Search over biaxial strain in the (0001) plane for a target in-plane stress in K2NaCl3 (P-3m1)

The task is to find the biaxial strain in the (0001) plane at which the in-plane stress of K2NaCl3 (P-3m1) reaches 0.7 GPa, within 0.1 GPa, using PBE calculations in Quantum ESPRESSO. Runs are possible at -2.4, -1.2, +1.2 and +2.4 % only, so the answer has to be one of these settings.

Starting at -2.4 %, the calculation gives -0.8 GPa. So far the result is too low, and because more stretching needs more tensile stress, the search moves to -1.2 %. There the calculation gives -0.4 GPa. According to a straight line through the two latest runs, the target should be met near +2.1 %. The nearest setting, +2.4 %, gives 0.7 GPa. Here the target of 0.7 GPa is met within the tolerance, after three runs in total.